At which pressure would the volume per atom of SrZrO3 (cubic perovskite) come to 13.57 Å³, within 0.03 Å³? We answered this with PBEsol runs in SIESTA. The search was limited to the settings for which runs were possible, namely 0, 2.5, 5 and 7.5 GPa.

A first run at 0 GPa gave 14.15 Å³. The result so far was too high. It is known that pressure lowers the volume per atom, so 2.5 GPa was chosen next and gave 13.95 Å³.

Following a straight line through the previous two runs to about 7.2 GPa, we ran at the nearest setting, 7.5 GPa, and obtained 13.58 Å³. The value was within the tolerance, which ended the search.